## Which of the crystals that contain gallium has the volume per atom we are after

Which of the 10 crystals that contain gallium has a volume per atom of 13.23 Å³, give or take 0.30 Å³? I checked one candidate at a time with PBE+U calculations in VASP 6.6.1. The mean atomic mass was already known for every candidate, as listed below.

```
candidate            mean atomic mass (u)
EuGa3Pd (Cmcm)                       93.5
Eu2Ga5Ru3 (Ibam)                     95.6
GdAlGa2 (R-3m)                       80.9
Gd4Ga6NiSi6 (Im-3m)                  75.0
GaFeBiO4 (Imma)                      56.9
Eu2GaNi2 (Pbam)                      98.2
Gd3Ga8Pt3 (Immm)                    115.3
Y2Ga2Ni2O9 (Pbam)                    38.6
CaCr2Ga2O7 (C2/c)                    33.0
La2GaCoO6 (R-3)                      50.2
```

Among crystals that contain gallium, a higher mean atomic mass has mostly gone with a larger volume per atom in earlier results. That steered which candidate I picked next.

La2GaCoO6 came first and gave 11.67 Å³. To bring the value up, I chose GaFeBiO4, with a higher mean atomic mass of 56.9 u, and it gave 13.40 Å³. That puts it within the tolerance, so I stopped the search with this crystal.